The volume per atom of ZnTe (zinc blende) depends on the pressure. Target: 19.78 Å³, tolerance 2.00 Å³. Each run is a PBE calculation in the unnamed plane-wave code. We can run at -1, 0, 3, 7 and 100 GPa and at no other setting.

Start at 3 GPa. Result: 27.77 Å³. The value so far is too high. Since pressure lowers the volume per atom, the next setting is 7 GPa. It gives 26.12 Å³. Right direction, too small a step. We go on to 100 GPa. Result: 16.35 Å³. No setting meets the tolerance. The target 19.78 Å³ lies between the results for 7 GPa and 100 GPa, two neighbouring settings. Neither is close enough. The nearest is 100 GPa, with 16.35 Å³. A straight line between the two results reaches the target at about 67.4 GPa.